Biaxial strain in the (001) plane as a handle on the minimum direct gap of Zn3CdO4 (Cm)

In this exercise, the biaxial strain in the (001) plane is varied until the minimum direct gap of Zn3CdO4 (Cm) lies within 0.007 eV of 2.604 eV. The minimum direct gap is calculated with PBE0@PBE in GPAW 26.7.0. Before these calculations, the structures had been relaxed with another method, PBEsol. The settings that can be run are 0, +1.2, +2.4 and +3.6 %, and nothing in between.

The first run, at 0 %, gives 2.679 eV.

Since the starting setting was an extreme one and its result came out too high, the search can only move in one direction. Trying +2.4 % gives 2.602 eV. The target of 2.604 eV is now met within the tolerance, and the search is complete.